### Crystals of space group Cm screened for a target effective hole mass

Which of 10 crystals of space group Cm has an effective hole mass of 0.375 mₑ, within 0.030 mₑ? The effective hole mass is calculated with PBE in CP2K, one candidate at a time. The calculations used structures previously relaxed with PBEsol. The table below lists the minimum direct gap for each candidate, as obtained in earlier calculations.

```
candidate   minimum direct gap (eV)
Ba3HfTi2O9                    2.398
MgGe2SnN4                     1.426
Si5SnC6                       1.239
InBN2                         0.935
YSc3B2N6                      2.318
Si4Ge5Sn                      0.610
YSc3Al2N6                     2.599
Al5Ga3N8                      3.356
Zn5CdSe3S3                    1.457
YSc3Ga2N6                     2.012
```

In earlier results for crystals of space group Cm, the effective hole mass is mostly larger where the minimum direct gap is larger. This was taken as a guide for the search among crystals of space group Cm.

Starting with Si5SnC6, an effective hole mass of 0.557 mₑ is obtained.

To bring the value down, InBN2 is calculated (minimum direct gap 0.935 eV, smaller): 0.389 mₑ.

This result meets the target of 0.375 mₑ, so the crystal sought has been found, after two runs.